## Search among crystals of space group F-43m for a target mean nearest-neighbour distance

Sought: a crystal among 10 crystals of space group F-43m whose mean nearest-neighbour distance is 2.6286 Å, within 0.0300 Å. The mean nearest-neighbour distance is obtained with PBE in GPAW, for one candidate at a time. The following table gives the known mean atomic mass of each candidate.

| candidate | mean atomic mass (u) |
|---|---|
| SrTaSbO6 | 54.0 |
| MgV4O8 | 27.4 |
| MgMn4O8 | 28.6 |
| LiMgPdSn | 64.1 |
| ScTaV4 | 71.6 |
| ZnRhIrGe | 108.3 |
| YHfNi4 | 83.7 |
| KLaMgMoO6 | 39.4 |
| MnInNiSn | 86.8 |
| NbMnAlCo | 58.4 |

Earlier results for crystals of space group F-43m show that those with a higher mean atomic mass mostly have a larger mean nearest-neighbour distance. This was used to guide the choice of candidates. The search begins with MgMn4O8, which gives 1.9358 Å. With the result too low, YHfNi4 is taken next, as its mean atomic mass of 83.7 u is higher. It gives 2.6298 Å. The target 2.6286 Å is thereby met, so this crystal was taken as the one looked for.